Candidate by candidate, PBEsol calculations in VASP test 9 crystals that contain cobalt for a volume per atom within 0.060 Å³ of 11.566 Å³. Below, each candidate appears with its known mean atomic mass.

| candidate | structure | mean atomic mass (u) |
|---|---|---|
| Al5CoNi2CuIr | Pm | 57 |
| Mn2FeCo | P4/mmm | 56 |
| CrCo2Si | Heusler | 49 |
| TiCo2O4 | spinel | 33 |
| TiCo4Mo | Pmma | 63 |
| CoCu8 | I4/mmm | 63 |
| Co2Ni3Pt3 | P4mm | 110 |
| Al6Co5Rh | P4/mmm | 47 |
| Al6CoCu4Ir | P2/m | 56 |

In earlier results for crystals that contain cobalt, candidates whose mean atomic mass is higher mostly have a volume per atom that is larger. This guides which one the search tries. We begin with Al5CoNi2CuIr, which gives 12.231 Å³. Since the value lies above the target, we choose Al6Co5Rh for its lower mean atomic mass, 47 u. Its result is 11.582 Å³. That matches the target of 11.566 Å³, and the search ends after two runs.